Among 13 crystals of space group P3m1, the aim was to find one whose elastic constant C12 is 41.9 GPa, give or take 0.8 GPa. Each candidate was calculated in turn with PBE+D3, using CP2K. The table below gives the mean nearest-neighbour distance for each candidate, taken from earlier calculations.

| candidate | mean nearest-neighbour distance (Å) |
|---|---|
| Cd2Hg2SeS3 | 2.57 |
| LaLuO3 | 2.29 |
| SiPb3 | 2.81 |
| Hg3TeSeS | 2.64 |
| ZnCdSe2 | 2.52 |
| Sn2TeSeS2 | 2.72 |
| GePbCS | 2.31 |
| AlTlAsP | 2.51 |
| GaIn2Sb3 | 2.77 |
| GeSeS | 2.50 |
| Al3AsP2 | 2.39 |
| AlIn3SbAs3 | 2.65 |
| AlIn2AsP2 | 2.49 |

Past results for crystals of space group P3m1 show the mean nearest-neighbour distance and elastic constant C12 moving in opposite directions for the most part, with a larger mean nearest-neighbour distance generally meaning a lower elastic constant C12. That shaped the order of the search. The first candidate was GePbCS, with an elastic constant C12 of 43.8 GPa. Being above the target, this pointed towards a larger mean nearest-neighbour distance, so I took Al3AsP2 next, with a mean nearest-neighbour distance of 2.39 Å, and got 48.6 GPa. Al3AsP2 went the wrong way, contrary to the rule of thumb, which shows that the mean nearest-neighbour distance is not the whole story. Since the result is above the target, I picked AlIn2AsP2, whose mean nearest-neighbour distance is larger, at 2.49 Å. It came out at 42.0 GPa. So this is the crystal in question, and the search ended after three runs.